Which of the crystals that contain germanium has the wanted formation energy

There are 9 crystals that contain germanium to choose from. The aim is a formation energy of -0.697 eV/atom, within 0.080 eV/atom. Candidates are calculated one after the other with SevenNet-0+D3(BJ) in SevenNet 0.13.0.

Earlier calculations give the volume per atom of each candidate. The table lists them.

```json
[
  {"candidate": "SiGeO4 (P2)", "volume per atom (Å³)": 13.163},
  {"candidate": "HfSi2GeO8 (Cmm2)", "volume per atom (Å³)": 9.486},
  {"candidate": "HfSiGe2O8 (C2/m)", "volume per atom (Å³)": 9.801},
  {"candidate": "ZrPdGe (half-Heusler)", "volume per atom (Å³)": 18.968},
  {"candidate": "Si5GeN8 (F-43m)", "volume per atom (Å³)": 8.595},
  {"candidate": "TiPdGe (half-Heusler)", "volume per atom (Å³)": 17.001},
  {"candidate": "ZrHfGe2O8 (I-4m2)", "volume per atom (Å³)": 11.873},
  {"candidate": "Li2Ge2O5 (Ccc2)", "volume per atom (Å³)": 12.693},
  {"candidate": "Si3Ge3As2P4 (Cm)", "volume per atom (Å³)": 21.034}
]
```

For crystals that contain germanium, earlier results link volume per atom and formation energy. When the volume per atom is larger, the formation energy is mostly higher as well. This guides the search.

The search begins with Si3Ge3As2P4, which gives -0.073 eV/atom.

Since the result is too high, the next candidate has a smaller volume per atom. It is ZrPdGe, whose volume per atom is 18.968 Å³. The calculation gives -0.752 eV/atom.

The result lies within the tolerance. So this is the crystal sought.